**Search over pressure for a target lattice parameter a in Si3Ge2Sn3C4 (P3m1)**

This section determines the pressure required for Si3Ge2Sn3C4 (P3m1) to reach a lattice parameter a of 3.1807 Å within 0.0090 Å. All runs were performed in VASP at the PBE level. Only the settings 0, 5, 10 and 20 GPa can be used for the runs.

At 0 GPa, the first calculation yielded 3.3508 Å. Because pressure usually shortens the lattice parameters, a result that is too high indicates on which side the next setting lies. 10 GPa was therefore run, giving 3.2525 Å. From a straight line through the last two points, the target is expected at approximately 17.3 GPa, so the nearest available setting, 20 GPa, was used next, giving 3.1791 Å. The required value of 3.1807 Å is reproduced within the tolerance. No further settings were tried.